For CoB (Pnma), the task is to tune the strain along [100] under uniaxial stress until the volume per atom is 7.533 Å³ to within 0.005 Å³. The calculations were done with PBEsol in GPAW. Runs are limited to -3.6, -2.4, -1.2 and 0 %, and no other settings are available.

Starting at 0 %, the result is 7.568 Å³. The current value is too high, and stretching a crystal usually gives it more volume. That makes -1.2 % the sensible next step. It gave 7.534 Å³. This one is inside the tolerance, which ends the search.